## Worked exercise: finding the isotropic strain that gives Sn (diamond) a chosen volume per atom

The task is to find the isotropic strain that brings the volume per atom of Sn (diamond) to 36.8 Å³, within 0.2 Å³. Each run is a calculation with r2SCAN in the unnamed plane-wave code. Runs are possible only at the settings -5.14, -1.86, -0.31, 0, +1.21 and +1.72 %.

Start with a run at 0 %. This gives 35.4 Å³.

Physics helps here: a stretched lattice has more volume per atom. The current value is too low. So we move to +1.21 %. Its result is 36.7 Å³.

This lies within the tolerance, so we are done.